## Setting the band gap of HfS2 (CdI2 type) through the biaxial strain in the (0001) plane

Runs with LDA in SIESTA are to find the biaxial strain in the (0001) plane at which the band gap of HfS2 (CdI2 type) is 0.20 eV, within 0.02 eV. The settings are limited to -3, -2, -1 and 0 %.

The first setting, 0 %, gives 0.55 eV. Too high at the first run, which used the outermost setting. The next run therefore uses -2 % and gives 0.39 eV. Right direction, not far enough. Next -3 %: 0.21 eV. This lies within tolerance. No further runs are needed.

Each run made so far appears below, in the order it was made.

| strain (%) | band gap (eV) |
|---|---|
| 0 | 0.55 |
| -2 | 0.39 |
| -3 | 0.21 |